### Searching crystals with the Heusler structure for a target minimum optical phonon frequency

Which of 14 crystals with the Heusler structure has a minimum optical phonon frequency of 229.3 cm⁻¹, within 6.0 cm⁻¹? The minimum optical phonon frequency is calculated for one candidate at a time with LDA in GPAW.

Each candidate's volume per atom is already available from earlier calculations, as shown here.

```
candidate,volume per atom (Å³)
ScAlPd2,15.236
HgPd2Sb,17.256
AlGaCo2,11.116
TaGaNi2,12.543
Cd2AgAu,17.462
ScGaPd2,15.128
Ti2RuMo,14.260
LiIn2Pd,16.634
VGaPt2,14.261
Al2NiMo,13.009
Li2AgPd,13.090
YPt2Sn,18.527
ZrZnAg2,16.611
FeOs2Sn,14.288
```

Earlier results for crystals with the Heusler structure show that those with a larger volume per atom mostly have a lower minimum optical phonon frequency. This guides the choice.

The search starts with ScAlPd2, which yields 103.0 cm⁻¹. This is too low, so the next candidate has a smaller volume per atom: AlGaCo2, at 11.116 Å³. It gives 232.7 cm⁻¹. With this result, the crystal fits the target of 229.3 cm⁻¹, and no further candidates are needed. The search took two runs.